This section determines, by PBEsol calculations in SIESTA, the strain along [0001] under uniaxial stress that brings the minimum optical phonon frequency of MgZnSe2 (R-3m) to 66.1 cm⁻¹ with a tolerance of 0.7 cm⁻¹. The set of permitted settings is limited to -2, -1, 0, +1 and +2 %, and any run must use one of these.

A first calculation at 0 % returns 64.8 cm⁻¹.

This is below the target, and a single run does not show which way to move, so a second run is made at -1 %. It gives 68.2 cm⁻¹. The target of 66.1 cm⁻¹ falls between the results for -1 % and 0 %, two neighbouring settings, and outside the tolerance of both. The search therefore closes with no setting found. The nearest result is 64.8 cm⁻¹, from 0 %, and a straight-line estimate places the target at about -0.4 %.